Calculations with PBE in GPAW 26.7.0 search 10 crystals of space group F-43m for a formation energy of −1.5434 eV/atom, within 0.0800 eV/atom, one candidate at a time. The table below collects the mean nearest-neighbour distance of every candidate, taken from earlier calculations.

```
candidate   mean nearest-neighbour distance (Å)
LiZr4CuS8                                2.4123
TiTaIr4                                  2.7169
SrLaTlWO6                                2.2069
In5CuO8                                  2.1476
SiCO4                                    1.4131
MgZnAl4S8                                2.4019
KLaMgTeO6                                2.1178
Cu2AgPb                                  2.8472
SrCaZrTiO6                               2.1490
ScZrIr4                                  2.7631
```

Earlier results indicate that, within crystals of space group F-43m, the formation energy is mostly higher where the mean nearest-neighbour distance is larger. This trend guides the selection.

For the first candidate, Cu2AgPb, the calculation gives 0.2576 eV/atom. The value lies above the target, and KLaMgTeO6, with a smaller mean nearest-neighbour distance of 2.1178 Å, comes next. The calculation yields −2.1388 eV/atom. From the last two results, a linear estimate places the target at a mean nearest-neighbour distance of about 2.2990 Å. We choose SrLaTlWO6, whose mean nearest-neighbour distance of 2.2069 Å is nearest, and obtain −2.4083 eV/atom. The result for SrLaTlWO6 moves away from the target, against the rule of thumb, so the mean nearest-neighbour distance is not all that matters. The search goes on. Since the value is too low, the search moves to TiTaIr4, whose mean nearest-neighbour distance is larger at 2.7169 Å. Its result is −0.2898 eV/atom. A linear estimate calls for a mean nearest-neighbour distance of about 2.4151 Å. The nearest candidate still untried is LiZr4CuS8, at 2.4123 Å, and its result is −1.4750 eV/atom. This crystal fits the target of −1.5434 eV/atom, and the search concludes after five runs in total.